Our aim was to locate the share of Ta replaced by Nb at which LiTaO3 (R3c) has a mean nearest-neighbour distance of 1.9489 Å, allowing a deviation of 0.0004 Å, and we did this through a series of MACE-MPA-0 calculations in MACE. Only the settings 0, 25, 50 and 75 % were available for runs, and no values between them have been computed.

At 0 %, the first calculation returned 1.9531 Å.

Since the first result was too high and had come from a setting at the edge of the range, every remaining candidate lay on a single side of it. The search moved to 50 %, and this run gave 1.9462 Å.

From a linear estimate based on the last two runs we expected the target at about 30 %, so we ran at 25 %, the closest setting available, and obtained 1.9489 Å.

This lies within the tolerance, so the search ended here after three runs.